**The density of Li (fcc) as we varied the share of Li replaced by Cu**

We used GPAW with PBEsol to work out which share of Li replaced by Cu gave Li (fcc) a density of 4.77 g/cm³, allowing 0.40 g/cm³ either way. Only the settings 0, 25, 50, 75 and 100 % are admissible for the calculations.

We opened with a run at 75 %. It returned 7.08 g/cm³. The value was above the target, but a single point did not show the direction, so we tried 25 % next and got 2.33 g/cm³. The linear estimate from the last two runs put the target at about 51 %, so we went to 50 %, the nearest available setting. That gave 4.67 g/cm³. That fell inside the tolerance, and we were done after three runs.